## Matching a target defect formation energy within zirconium vacancies in crystals that contain carbon

The search covers 11 zirconium vacancies in crystals that contain carbon. The goal is a defect formation energy of 4.262 eV within 0.200 eV, calculated for each candidate in turn with PBEsol in the unnamed plane-wave code.

We start from known values. The next table gives the maximum shift of a host atom of each candidate from earlier work.

```
candidate,crystal structure,defect,max. shift of a host atom (Å)
Zr4Hf4C3N5,Cm,"Zr vacancy (site 2 of 4), cell of 31 atoms",0.1
Zr4CN3,C2/m,"Zr vacancy (next to 2 C and 4 N), cell of 31 atoms",0.1
ZrHfCN,P4/mmm,"Zr vacancy, cell of 31 atoms",0.1
ZrTa2C3,P-3m1,"Zr vacancy, cell of 23 atoms",0.1
ZrTa5C6,P-3m1,"Zr vacancy, cell of 47 atoms",0.1
Zr3HfC4,Pm-3m,"Zr vacancy, cell of 31 atoms",0.1
ZrHfC2,R-3m,"Zr vacancy, cell of 27 atoms",0.1
Zr3NbC2N2,R-3m,"Zr vacancy (next to 3 C and 3 N), cell of 31 atoms",0.1
Zr2Ta5C7,C2/m,"Zr vacancy, cell of 27 atoms",0.1
Zr3C2,R-3c,"Zr vacancy, cell of 29 atoms",0.2
ZrTaC2,R-3m,"Zr vacancy, cell of 27 atoms",0.1
```

The choice follows a trend from earlier results for zirconium vacancies in crystals that contain carbon. Where the maximum shift of a host atom is larger, the defect formation energy is mostly lower.

The first candidate is the Zr vacancy in ZrHfC2, and its defect formation energy comes out as 9.552 eV.

The value is too high. Next is the Zr vacancy in Zr3C2, whose maximum shift of a host atom of 0.2 Å is larger, and the result is 4.276 eV.

That matches the target of 4.262 eV, and the search ends after two runs.